For Zn6CdHgS8 (P3m1), the aim is a band gap of 0.81 eV, within 0.01 eV, and the quantity to be varied is the shear strain between [11-20] and [1-100]. The calculations were carried out at the PBE level in CP2K. The crystal structures had previously been relaxed with PBEsol. Calculations are, however, available only at 0, +2.25, +4.5 and +6.75 %, so the answer must be drawn from these settings alone.

Starting at 0 %, one obtains 0.91 eV. At the extreme setting tried first, the value came out too high. This leaves only the settings on one side of it, and of these +4.5 % is the next to be tried, yielding 0.83 eV. Since the previous step fell short, the setting is advanced to +6.75 %, where the result is 0.78 eV. Although the target of 0.81 eV is bracketed by the results for +4.5 % and +6.75 %, two neighbouring settings, it is not matched within the tolerance by either. The best available is +4.5 %, at 0.83 eV. A linear estimate places the target at about +5.4 %.